**A target mean nearest-neighbour distance among crystals of space group Cm that contain selenium**

The workflow calculates the mean nearest-neighbour distance of 15 crystals of space group Cm that contain selenium, one at a time. It stops when a result lies within 0.0200 Å of 2.7614 Å. The calculations use r2SCAN in VASP 6.6.1.

The following table lists the mean atomic mass of the candidates, which is already known.

| candidate | mean atomic mass (u) |
|---|---|
| Ge4Te3Se | 94 |
| Cd4HgTeSe4 | 109 |
| HgPb3Se2S2 | 131 |
| ZnCd5SeS5 | 72 |
| Hg4Te3Se | 158 |
| Ag2HgSiTe2SeO | 99 |
| ZnCdHgSe3 | 103 |
| Zn4CdSeS4 | 58 |
| Zn2SnTe2Se | 97 |
| Ti5Se3S | 56 |
| Tl3AsSe2S | 125 |
| Zn3Cd5Se4S4 | 75 |
| Ge6TeSe5 | 80 |
| Cd4Te3Se | 114 |
| ZnCd2Hg3Te3Se3 | 126 |

Earlier results cover crystals of space group Cm that contain selenium. They show that a higher mean atomic mass mostly comes with a larger mean nearest-neighbour distance. The workflow uses this to pick candidates.

The search starts with Cd4HgTeSe4. The result is 2.6743 Å. The target is higher than this result. The next choice is ZnCd2Hg3Te3Se3, whose mean atomic mass is higher, at 126 u. It gives 2.6669 Å. The result for ZnCd2Hg3Te3Se3 moved away from the target, against the rule of thumb. So the mean atomic mass is not all that counts. The search continues. Since the value is too low, the next crystal needs a higher mean atomic mass. HgPb3Se2S2 has a mean atomic mass of 131 u. Its calculated value is 2.7389 Å. This result is too low. The next candidate therefore has a higher mean atomic mass. It is Hg4Te3Se, with a mean atomic mass of 158 u. Its result is 2.7715 Å. Its result matches the target of 2.7614 Å within the tolerance. This crystal is the one sought.